Here we search for the biaxial strain in the (0001) plane that gives TiSiC2 (R3m) a density of 3.47 g/cm³, to within 0.01 g/cm³. The calculations are done with WC, using Quantum ESPRESSO 7.5. Only the following settings are open to us for calculations: -1, 0, +1 and +2 %. Any answer must come from one of these.

The first run, at 0 %, gives 3.57 g/cm³.

The value so far is too high. We know that stretching a crystal usually lowers its density, so the next setting should lie on the side this points to. We try +2 %, which gives 3.47 g/cm³. This is close enough to the target of 3.47 g/cm³, so the search ends after two runs.